The aim here is to find the biaxial strain in the (001) plane at which Sr2MgWO6 (I4/m) has a mean nearest-neighbour distance of 2.0836 Å, give or take 0.0010 Å, using calculations with PBE in the unnamed code. The choice is limited, as the calculations can be carried out only at -3, -2, -1 and 0 %.

Starting at 0 %, we obtain 2.0866 Å. At this point the value is too high. It is well established that stretching a crystal usually moves its atoms apart, so −2 % is the sensible next step. It gives 2.0727 Å. With the target caught between the runs at −2 % and 0 %, the natural next step is −1 %, between the two, which yields 2.0797 Å. No available setting hits the target. The neighbouring settings −1 % and 0 % bracket 2.0836 Å, yet both miss it by more than the tolerance allows. The nearest result comes from 0 %, with 2.0866 Å. Interpolating linearly between them puts the target at roughly −0.4 %.